Among 11 crystals that contain cadmium, we look for one whose formation energy is -1.40 eV/atom, allowing 0.02 eV/atom. Each candidate's formation energy is calculated in turn using PBEsol in Quantum ESPRESSO.

The following table gives the volume per atom of every candidate, as found in earlier calculations.

\begin{tabular}{lrr}
\hline
candidate & structure & volume per atom (Å³) \\
\hline
Cd3Hg2Te5 & R3m & 34.530 \\
CdHg4Te5 & I-4m2 & 34.719 \\
CaCdCu4Sn2S8 & P-42m & 21.197 \\
K4CdAs2 & R-3m & 37.121 \\
ZnCd2Hg2S5 & Imm2 & 23.834 \\
SrCd2Ge2 & I4/mmm & 23.154 \\
Cd2PbS3 & I-4m2 & 27.795 \\
ZnBeCdTe3 & P3m1 & 27.959 \\
Mn2CdGeO6 & P-3m1 & 11.103 \\
Na2Cd2TeC & Pmm2 & 24.584 \\
InCdSbSe & R3m & 31.397 \\
\hline
\end{tabular}

Earlier results for crystals that contain cadmium show that those with a larger volume per atom mostly have a higher formation energy, and we use this to guide the choice of the next candidate.

For the first candidate, InCdSbSe, the calculation gives -0.29 eV/atom. Since the result is above the target, we turn to a crystal with a smaller volume per atom, namely Mn2CdGeO6 (11.103 Å³). It gives -1.40 eV/atom. This is the crystal we were looking for, so the search ends here after two runs.